Worked exercise: setting the maximum zone-centre phonon frequency without LO shift of Al2PN (P3m1) through the biaxial strain in the (11-20) plane

Task: find the biaxial strain in the (11-20) plane that gave Al2PN (P3m1) a maximum zone-centre phonon frequency without LO shift of 634.25 cm⁻¹, to within 3.00 cm⁻¹. The calculations were done with PBE in VASP. Calculations were limited to the settings -2, -1, 0, +1 and +2 %.

We began at 0 % and obtained 627.77 cm⁻¹.

As the first value was too low and its trend unknown, a second run was made at +2 %, which gave 606.85 cm⁻¹.

Treating the last two results as lying on a straight line gave an estimate of about -0.6 %, so the next run was made at -1 %, yielding 643.57 cm⁻¹.

No setting met the target. The results for -1 % and 0 %, two neighbouring settings, bracketed 634.25 cm⁻¹, but both lay outside the tolerance. The nearest was 0 % at 627.77 cm⁻¹, and linear interpolation between them put the target at roughly -0.4 %.